Screening crystals that contain palladium for a target transverse speed of sound

Among 14 crystals that contain palladium, a crystal with a transverse speed of sound of 2.248 km/s, within 0.020 km/s, is sought. Each candidate is calculated in turn with EAM using LAMMPS.

Values of mean nearest-neighbour distance for all candidates are available from previous calculations:

| candidate | mean nearest-neighbour distance (Å) |
|---|---|
| FeCoPdPt (Pmmm) | 2.61 |
| Fe2Ni2PdPt3 (Pmm2) | 2.57 |
| CoNiPd2Pt2 (P2_1/m) | 2.60 |
| Fe2PdPt (C2/m) | 2.61 |
| Fe9CoPd2 (P4/mmm) | 2.49 |
| CoNi4Pd2Pt (P4mm) | 2.51 |
| Ni3Pd (I4/mmm) | 2.57 |
| AgPd (P4/mmm) | 2.79 |
| NiPdPt (P3m1) | 2.60 |
| CoNiPd4 (P4/nmm) | 2.63 |
| Fe2PdPt5 (I4/mmm) | 2.69 |
| Co2NiPd (P-6m2) | 2.51 |
| Fe2CoNi4Pd (P4/mmm) | 2.52 |
| CoPd2Pt (Cm) | 2.65 |

Among crystals that contain palladium, those with a larger mean nearest-neighbour distance have mostly had a lower transverse speed of sound in earlier results, and the search uses this as a guide.

Candidate 1 is Fe9CoPd2, and the result is 2.829 km/s.

Since the value exceeds the target, a crystal with a larger mean nearest-neighbour distance is chosen next. This is CoPd2Pt, at 2.65 Å, which gives 2.217 km/s.

A linear estimate based on the last two results points to a mean nearest-neighbour distance of about 2.64 Å, and CoNiPd4, the nearest remaining candidate at 2.63 Å, yields 2.248 km/s.

This matches the target within the tolerance, so this crystal is the one sought.